**Adjustment of shear strain between [11-20] and [1-100] to set the band gap of MoTeSe (P-6m2)**

Calculations with HSE06@PBE in GPAW were used to find the shear strain between [11-20] and [1-100] giving MoTeSe (P-6m2) a band gap of 1.036 eV, within 0.020 eV. These calculations used structures relaxed previously with rev-vdW-DF2. No runs were possible between or beyond the listed settings, which were 0, +1.8, +3.6 and +5.4 %.

At 0 %, the first run gave 1.095 eV.
With the first run already at the end of the available settings and its result too high, only one side was left to search. The run at +3.6 % followed and gave 0.887 eV.
A linear estimate from the last two runs put the target at about +1.0 %. The run was made at +1.8 %, the nearest available, and gave 1.042 eV.
The value lay within the tolerance, which ended the search.